Among 11 crystals of two elements, a crystal with a longitudinal speed of sound within 0.20 km/s of 9.20 km/s is sought. Each candidate is calculated in turn with PET-OMAD-S, using UPET.

For all candidates, the mean atomic mass is known in advance:

| candidate | mean atomic mass (u) |
|---|---|
| LiAg (I4_1/amd) | 57 |
| Zr3Hg (Pm-3n) | 119 |
| Ge2B13 (R-3m) | 19 |
| CdSe (NiAs type) | 96 |
| VH2 (fluorite) | 18 |
| Ga3Ni2 (P-3m1) | 65 |
| In2Au (antifluorite) | 142 |
| Zn2Si (antifluorite) | 53 |
| MoO3 (ReO3 type) | 36 |
| NbMo3 (Cmmm) | 95 |
| In6Se7 (P2_1/m) | 96 |

For crystals of two elements, earlier results indicate that the longitudinal speed of sound is mostly lower where the mean atomic mass is higher. The choice of candidates follows this.

A first calculation for NbMo3 gives 5.81 km/s. This lies below the target. With its lower mean atomic mass of 36 u, MoO3 is calculated next and gives 9.18 km/s. The target of 9.20 km/s is met by MoO3, with 9.18 km/s. The search took two runs.